# Adjustment of pressure to reach a target lattice parameter a in InBiSb2Te6 (R3m)

The aim is to determine at which pressure the lattice parameter a of InBiSb2Te6 (R3m) reaches 4.278 Å, within 0.003 Å. This is addressed with calculations at the PBE+D3(BJ) level in the unnamed code. Calculations are available only at 0, 0.5, 1 and 2 GPa.

At 0 GPa, the starting point, the calculation gives 4.304 Å. So far the result is too high. It is known that pressure usually shortens the lattice parameters. The search therefore moves to 0.5 GPa, and the result there is 4.290 Å. A linear estimate from the last two runs places the target at about 0.93 GPa. The run is made at 1 GPa, the nearest available setting, and gives 4.277 Å. The value is thus close enough to the target of 4.278 Å, and the search concludes.